## What thickness of a film with (010) faces gives Ta2WCN2 (Amm2) the wanted density of states near the Fermi level

I want the thickness of a film with (010) faces at which Ta2WCN2 (Amm2) has a density of states near the Fermi level of 0.489 states/eV per atom, to within 0.007 states/eV per atom. The runs are PBEsol calculations in Quantum ESPRESSO. I can only run the calculations at 4.4, 5.8, 7.3 and 8.8 Å.

First run at 5.8 Å: 0.512 states/eV per atom.
That is too high, and one run does not tell me which way to move, so I try 4.4 Å next. It gives 0.872 states/eV per atom.
Wrong direction. Next run at 7.3 Å, on the other side: 0.494 states/eV per atom.
Close enough to 0.489 states/eV per atom. I stop the search after three runs.